# Which biaxial strain in the (001) plane gives SiS2 (Ibam) the band gap we want?

For SiS2 (Ibam), which biaxial strain in the (001) plane gives a band gap of 2.455 eV, within 0.007 eV? I find out by running PBE+D3(BJ) calculations in CP2K. You can choose among 0, +0.8, +1.6 and +2.4 %, since these are the settings at which runs can be done.

I begin with +0.8 %, which yields 2.508 eV. Since the result is too high and one run shows no direction, I add a run at +2.4 %. It gives 2.588 eV. The linear estimate from the last two runs is about -0.26 %. I use 0 %, the nearest available setting, which gives 2.455 eV. The target is met at 0 % with 2.455 eV, and I stop after three runs.